Which of 11 crystals of space group P1 has a band gap of 1.092 eV, within 0.100 eV? The band gap was calculated for one candidate at a time with PBE in CP2K. Before these calculations, all structures were relaxed with r2SCAN.

The known mean atomic masses of the candidates are as follows.

| candidate | mean atomic mass (u) |
|---|---|
| Ta5NbO15 | 59 |
| Zr3HfS8 | 59 |
| La9Pd4Pt2 | 138 |
| TaNbS5 | 62 |
| Zn2CdSe2S | 72 |
| La9Pd2Pt4 | 150 |
| TaNbO5 | 51 |
| AlGaIn2S6 | 52 |
| Si22SnC | 31 |
| Zr3HfSe8 | 90 |
| Zr3HfO8 | 48 |

The selection is guided by earlier results for crystals of space group P1: in these, a higher mean atomic mass mostly goes with a smaller band gap. The first candidate is Zr3HfO8, whose band gap comes out as 3.770 eV. The value lies above the target. La9Pd4Pt2, whose mean atomic mass is higher at 138 u, is therefore calculated next and gives 0.000 eV. To raise the result, a candidate with a lower mean atomic mass is needed. Zn2CdSe2S, at 72 u, gives 1.136 eV. The result falls within the tolerance, so this crystal is the one that was looked for, and the search ends after three runs.